We seek, among 9 point defects in crystals that contain oxygen, a crystal whose substitution energy equals 3.776 eV to within 0.200 eV, calculating the substitution energy of each candidate in turn with SIESTA using PBEsol. As a starting point, the change in volume per atom of every candidate is available from earlier calculations, and these values are given in the following table.

```
candidate	crystal structure	defect	change in volume (%)
SiO2	P6_322	Br-doped, cell of 36 atoms	-0.3
BiSbO4	Cmmm	N-doped, cell of 24 atoms	-0.5
W3MoO12	Pmm2	Nb-doped, cell of 32 atoms	1.2
Ba2ZnMoO6	Fm-3m	N-doped, cell of 40 atoms	0.2
LiInO	Cmmm	Mg-doped, −0.8% biaxial strain in the (110) plane, cell of 24 atoms	-0.3
AlGaAg2O4	P-3m1	Zn-doped, cell of 32 atoms	1.2
WSnO5	Pmc2_1	Al-doped, cell of 28 atoms	-1.2
Si3Bi2O9	P6_3/m	H-doped, cell of 28 atoms	1.1
Cs2CdSe2O6	R-3m	Zn-doped, cell of 44 atoms	-1.8
```

The choice of candidates was guided by earlier results for point defects in crystals that contain oxygen, in which a larger change in volume per atom is mostly accompanied by a higher substitution energy.

1. The search starts with Br-doped SiO2, for which the calculation gives 4.590 eV.
2. The value lies above the target, which points to a candidate whose change in volume per atom is smaller. For N-doped BiSbO4, with -0.5 %, the result is 3.868 eV.

As this result meets the target within the tolerance, this crystal is the one being looked for, and the search was complete after two runs.